## Finding the share of Si replaced by Nb that brings Si3N4 (P6_3/m) to a chosen lattice parameter a

We look for the share of Si replaced by Nb that brings the lattice parameter a of Si3N4 (P6_3/m) to 7.73 Å, within 0.01 Å, using SevenNet-l3i5 calculations in SevenNet 0.13.0. Only the settings 0, 4.17, 8.33 and 16.67 % are available for calculation.

Starting at 4.17 %, we get 7.68 Å. We are below the target but cannot yet tell which way to move, so the next run uses 16.67 % and returns 7.86 Å. A linear estimate from the last two results points to about 7.6 %. We run the closest setting, 8.33 %, and get 7.73 Å. The value falls inside the tolerance around the target, which ends the search after three runs.